Which strain along [1-100] under uniaxial stress gives Hf6CN5 (P-3m1) a transverse strain of 0.254 %? The tolerance is 0.030 %. Runs with r2SCAN in VASP 6.6.1 settle this. Runs are available only at the following settings: -1, -0.5, +0.5 and +1 %.

At +1 % the result is -0.261 %. The result up to now is too low. The relevant fact is that a crystal that is stretched in one direction usually shrinks across it. This points toward +0.5 %. At +0.5 % the value is -0.132 %. By a linear estimate, the target lies near -1.00 %. The next run uses -1 %, which is nearest. It gives 0.267 %. This is close enough to the target. No further runs are needed.